We vary the pressure for Ru (hcp). The goal is a volume per atom of 13.328 Å³, within 0.020 Å³. The calculations use PET-MAD-S 1.6 in UPET. The runs are limited to 0, 2, 4, 6 and 8 GPa.

At 0 GPa, the first run gives 13.515 Å³. The result so far is too high. We know that pressure lowers the volume per atom. So the next run uses 2 GPa. It gives 13.414 Å³. A straight line through the last two runs reaches the target at about 3.7 GPa. The nearest available setting is 4 GPa. It gives 13.316 Å³. The value lies within the tolerance. We stop after three runs.